The question here is at which biaxial strain in the (0001) plane the band gap of Sc2GaInO6 (R3) reaches 3.824 eV, within 0.007 eV. We answer it with calculations using r2SCAN+rVV10 in VASP 6.6.1. The structures used here are not relaxed with the same method. They were relaxed earlier with r2SCAN. Calculations are available only at the following settings: 0, +0.5, +1 and +1.5 %.

At 0 %, the first run gives 3.867 eV. With the first run at the edge of the range and its value too high, there is just one direction left. We continue with +1 % and obtain 3.771 eV.

From a linear estimate based on the last two runs, the target should lie at about +0.45 %. Running at +0.5 %, the closest available setting, gives 3.821 eV. That is close enough to the target of 3.824 eV, and the search ends after three runs.

All runs mentioned above appear in the table below, listed in the order in which they were made.

```
strain (%)  band gap (eV)
0                   3.867
1                   3.771
0.5                 3.821
```